In this part we want to find the biaxial strain in the (001) plane at which the volume per atom of Sr2HfTiO6 (Pmm2) reaches 13.634 Å³, within 0.030 Å³. To answer this we ran calculations with SevenNet-0 in SevenNet 0.13.0. Only the settings -2.4, -1.2, 0, +1.2 and +2.4 % were possible for the runs.

We started at 0 % and got 13.417 Å³. So far the value is too low. We know that stretching a crystal usually gives it more volume, so the next step was +1.2 %, which gave 13.617 Å³. This is close enough to 13.634 Å³, and we are done after two runs.